Picking out one of the crystals of space group P4/mmm that contain nitrogen by its elastic constant C44

The aim is to find, among 14 crystals of space group P4/mmm that contain nitrogen, a crystal whose elastic constant C44 is 24.44 GPa to within 6.00 GPa. Each candidate is calculated in turn with PET-MAD-S 1.6 using UPET 0.3.1. From earlier calculations, the formation energy of each candidate is already known:

| candidate | formation energy (eV/atom) |
|---|---|
| InBiN2 | 0.5048 |
| ZrTiN2 | −1.9086 |
| ZrHfN2 | −1.9446 |
| Li4BN2Cl | −1.0264 |
| Sc2InN3 | −1.4428 |
| ZrNbN2 | −1.5211 |
| Y2Sc5InN8 | −1.8224 |
| Sc2GaN3 | −1.5037 |
| Sn2SN | 0.4233 |
| HfGeN2 | −0.6372 |
| RbN3 | −0.2153 |
| Sc2AlN3 | −1.8527 |
| YAlN2 | −1.2422 |
| Sc5InN6 | −1.8371 |

Earlier results for crystals of space group P4/mmm that contain nitrogen show that those with a higher formation energy mostly have a lower elastic constant C44, which helps guide the choice of the next candidate.

The first candidate is Sc2InN3, and its elastic constant C44 comes out at 142.59 GPa. Being too high, this calls for a candidate with a formation energy that is higher. Sn2SN, at 0.4233 eV/atom, gives 27.98 GPa. That matches the target of 24.44 GPa, and the search ends after two runs.